We search 15 crystals of three elements for a Young's modulus of 54.0 GPa, within 10.0 GPa. Candidates are calculated one by one with SevenNet-0 in SevenNet.

The mean nearest-neighbour distance of every candidate is known from earlier calculations. The table lists them.

```
candidate,mean nearest-neighbour distance (Å)
Fe3PdN (Pm-3m),2.091
In5Sb3P2 (I-4m2),2.719
Hf3VO8 (Cm),1.956
Al2In3As5 (Cm),2.556
VMo2N (P6_3/mmc),2.290
Au5PdSn6 (P-3m1),2.845
HfGeN2 (P4/mmm),2.253
Zn2SO (P-4m2),2.122
MnFeNi (Cm),2.403
Cd2TeSe (P4/mmm),2.978
FeCoPd4 (Cm),2.595
Sc3In2N5 (R-3m),2.273
Al4GaN5 (C2/m),2.009
Al4NiAg3 (R-3m),2.711
LaHS (P4/nmm),2.624
```

Among crystals of three elements, those with a larger mean nearest-neighbour distance mostly have a lower Young's modulus, according to earlier results. The search follows this.

The first calculation, for MnFeNi, gives a Young's modulus of 289.2 GPa. The result exceeds the target, so a larger mean nearest-neighbour distance is needed. Cd2TeSe has 2.978 Å and gives 52.2 GPa. This crystal fits. No further candidate is needed.